For Ba2HfTiO6 (P4/mmm), I searched for the strain along [100] under uniaxial stress that sets its band gap to 2.755 eV, within 0.006 eV, using r2SCAN+D3(BJ) in the unnamed code. Only the following settings could be computed: -3.6, -2.4, -1.2 and 0 %.

The first calculation, at 0 %, comes out at 2.802 eV. At the edge of the available range, the first setting gives a value above the target. The search is thus restricted to one side. Setting -1.2 % is tried next and yields 2.781 eV. Fitting a straight line to the last two runs points to about -2.7 %. The nearest setting, -2.4 %, gives 2.757 eV. This falls within the tolerance, and I stopped there.